**KCl (rock salt): biaxial strain in the (110) plane for a specified mean nearest-neighbour distance**

The biaxial strain in the (110) plane that brings the mean nearest-neighbour distance of KCl (rock salt) to 3.113 Å ± 0.004 Å is sought, using r2SCAN in the unnamed plane-wave code. Runs are possible only at -2, -1, 0, +1 and +2 %.

Starting at 0 % gives 3.147 Å. The current value is too high, and stretching a crystal usually moves its atoms apart. The search therefore moves to −2 %. The result there is 3.084 Å. From a straight line through the last two points, the target lies near −1.1 %. At −1 %, the nearest setting, the result is 3.115 Å. This is close enough to 3.113 Å. The search is complete.